### Matching a wanted volume per atom within crystals of space group P4/mmm

The search covers 11 crystals of space group P4/mmm. Target: a volume per atom of 13.10 Å³, within 0.70 Å³. Each candidate is calculated in turn, with LDA in VASP.

Below, each candidate appears with its known mean atomic mass.

```
candidate  mean atomic mass (u)
Ba2HfTiO6                  59.7
Sr6SnPbO2                  88.4
LaSc                       91.9
MgZnO2                     30.4
ZnSnSeS                    73.8
Al5InN6                    27.8
SrCaTe2                    95.7
HfTiPb2O6                  73.7
BaNaTi2O6                  35.2
TiTaP2                     72.7
MgHgTeSe                  107.9
```

Among crystals of space group P4/mmm, a higher mean atomic mass mostly goes with a larger volume per atom. Earlier results show this. The choice of candidate follows it.

First up: MgZnO2, with a calculated volume per atom of 9.24 Å³. Too low. BaNaTi2O6, with a higher mean atomic mass of 35.2 u, comes next. It yields 11.76 Å³. This undershoots. The search turns to Ba2HfTiO6, whose mean atomic mass is higher at 59.7 u. The result is 13.18 Å³. The result for Ba2HfTiO6 is 13.18 Å³, which meets the target. The search is done.